### Finding the pressure that gives ScGaN2 (P4/mmm) a set volume per atom

The task: find the pressure that gives ScGaN2 (P4/mmm) a volume per atom of 10.2 Å³, within 0.1 Å³. We calculate with PBE in CP2K. Only a fixed set of settings is available: 0, 3, 6 and 12 GPa.

At 0 GPa the calculation gives 10.8 Å³. Here pressure lowers the volume per atom. Our result is too high, so 3 GPa is the sensible next step. It yields 10.7 Å³. One step more in the same direction: 6 GPa. The result is 10.5 Å³. We draw a straight line through the last two results. It hits the target near 10.5 GPa. We run at 12 GPa, the closest setting, and get 10.2 Å³. This meets the target of 10.2 Å³. The search ends.